On the pressure required for a given change in volume per atom of MgCoO2 (R-3m)

This problem asks for the pressure that brings the change in volume per atom of MgCoO2 (R-3m) to -1.51 %, within 0.20 %. Each run is a SevenNet-l3i5 calculation in SevenNet. Only the settings 2, 4, 6 and 8 GPa are available for the runs.

The first run, at 4 GPa, gives -2.58 %. The value is too low, but the direction in which to move is not yet known. A second run is therefore made at 8 GPa, giving -4.53 %. Drawing a straight line through the last two points puts the target near 1.8 GPa. The next run is therefore made at 2 GPa, the nearest available setting, and gives -1.38 %. This result is acceptable within the tolerance, which ends the search.

The following table records each of the runs described above, in the order in which they were made.

| pressure (GPa) | change in volume (%) |
|---|---|
| 4 | -2.58 |
| 8 | -4.53 |
| 2 | -1.38 |